A worked example: strain along [001] under uniaxial stress and the minimum direct gap of MoTeS (Cm)

Here we search for one setting. What strain along [001] under uniaxial stress brings the minimum direct gap of MoTeS (Cm) to 0.89 eV? We accept any result within 0.01 eV. The runs use CP2K with LDA. The available settings are 0, +1.5, +3 and +4.5 %. No values in between can be computed here.

We start at 0 %. The result is 1.01 eV.

We started at the extreme setting. The value was too high. So we can only move in one direction, and +3 % comes next. It gives 0.89 eV.

This is within the tolerance, and the search ends. In total we made two runs.